At which thickness of a film with (110) faces does the electron affinity of MgTe (rock salt) reach 3.4 eV, within 0.1 eV? Calculations with PBE0@PBE in GPAW answer the question. The calculations start from structures that had already been relaxed with r2SCAN. Calculations are available only at 4.2, 8.4, 12.5 and 16.7 Å.

Starting at 4.2 Å, the result is 2.9 eV.

The search began at the end of the range of settings, where the result came out too low. This leaves settings on one side only. With 8.4 Å the calculation gives 3.4 eV.

This meets the target of 3.4 eV within the tolerance, which ends the search.